This search looks among 15 crystals that contain manganese for one whose minimum optical phonon frequency is 124.4 cm⁻¹ within 6.0 cm⁻¹, calculating candidates one by one with MACE-MPA-0 in MACE 0.3.16. The table below gives the bulk modulus of each candidate, taken from earlier calculations.

```
candidate	structure	bulk modulus (GPa)
MnSnPN	P3m1	56.3
MnFePdSi	F-43m	155.6
MnCdTeSe	I-4m2	38.7
MnMoSi2	P2_1	158.6
Mn2Fe3Ni5	P2/m	152.9
NbMnGe4	C2/m	91.4
VMnSi4	C2/m	193.9
Mn2GaAgTe4	I-42m	38.4
Mn2ZnIn8Cu	P422	52.3
NbMnSi2	P2_1	148.1
MnFeB2	Pmn2_1	208.4
Mn2Co3Pt3	P-4m2	203.1
MnFe2	CdI2 type	114.0
Mn3CoB2	Fmm2	223.3
MnFe3N	P4/mmm	194.0
```

Earlier results for crystals that contain manganese show that those with a higher bulk modulus mostly have a higher minimum optical phonon frequency, and this guided the choice of candidates.

Starting with MnFe3N, the calculated minimum optical phonon frequency is 134.4 cm⁻¹. This is too high, so a crystal with a lower bulk modulus comes next: VMnSi4, whose bulk modulus is 193.9 GPa. It gives 210.0 cm⁻¹. With VMnSi4, the result moves away from the target despite the rule of thumb, so the bulk modulus is not the only factor. The search goes on. With the result too high, the search moves to NbMnGe4, whose bulk modulus of 91.4 GPa is lower, and obtains 91.2 cm⁻¹. A linear estimate from the last two results places the target near a bulk modulus of 120.0 GPa, so we take MnFe2, the closest remaining candidate at 114.0 GPa, which yields 124.1 cm⁻¹. Since this result lies within the tolerance, the crystal is the one sought, and no further candidates were needed.